Screening crystals of four elements by shear modulus

Among 8 crystals of four elements, the aim is to find one with a shear modulus of 28.2 GPa, within 3.0 GPa, by calculating the shear modulus with PBE+D3(BJ)-ATM in the unnamed plane-wave code for one candidate after another. The table below summarises the volume per atom of the candidates, known from earlier calculations.

```
candidate           volume per atom (Å³)
Ba2ZrSnO6 (P4/mmm)                14.598
Ba2ZrHfO6 (P4/mmm)                14.774
AlGaIn2S6 (P-6m2)                 20.846
AlGaIn2Se6 (P-6m2)                24.581
Al2In2AsP3 (Cmm2)                 23.409
AlGaIn2O6 (P-6m2)                 11.436
ZrTiSe2S2 (P3m1)                  21.462
Ga2In2AsP3 (Cmm2)                 23.510
```

For crystals of four elements, earlier results indicate that the shear modulus is mostly lower where the volume per atom is larger. The search uses this as a guide.

The search starts with AlGaIn2O6, which gives 81.0 GPa.

Since the result is too high, the next candidate has a larger volume per atom. This is AlGaIn2S6, at 20.846 Å³, and it gives 29.8 GPa.

The crystal thus meets the target within the tolerance, and the search ended.